Calculations with PBE, carried out in VASP, are used to find the biaxial strain in the (001) plane that brings the density of ReMoTe2S2 (Imm2) to 7.54 g/cm³, within 0.01 g/cm³. Runs exist for -1.5, 0, +1.5 and +3 % only.

At 0 %, the starting point, the result is 7.43 g/cm³. It is known that stretching a crystal usually lowers its density. With the current value too low, the next run uses -1.5 % and yields 7.54 g/cm³. The search is complete after two runs, since the result lies within the tolerance.